## Which thickness of a film with (11-20) faces gives HfSiC2 (R3m) the surface energy we want

What thickness of a film with (11-20) faces puts the surface energy of HfSiC2 (R3m) at 1.93 J/m²? Within 0.02 J/m² is good enough. We try settings one by one with PBEsol in GPAW 26.7.0. The choices are 4.9, 6.6, 8.2 and 9.8 Å. Those are the only settings we can run.

We start at 6.6 Å. That gives 1.70 J/m². That's too low. One run doesn't tell us which way to go. So we try 9.8 Å next. It gives 1.54 J/m².

Wrong way. Other side, then: 4.9 Å. There we get 1.94 J/m². Close enough to 1.93 J/m². We can stop.